### Strain along [0001] under uniaxial stress and the band gap of Bi2TeSe2 (R-3m)

Calculations with HSEsol in VASP are used to determine the strain along [0001] under uniaxial stress at which Bi2TeSe2 (R-3m) has a band gap of 1.34 eV, within 0.01 eV. For the relaxation of the structures, which was done first, HSE06+D3 was used. Calculations are available only at 0, +1.2, +2.4 and +3.6 %, so the question can be answered only for these settings.

The first run, at +3.6 %, gives 1.43 eV. Because the opening run at the extreme end of the range already produced a value above the target, the search could move in one direction only. At +1.2 % the result was 1.34 eV. With this value inside the tolerance, no further runs are needed.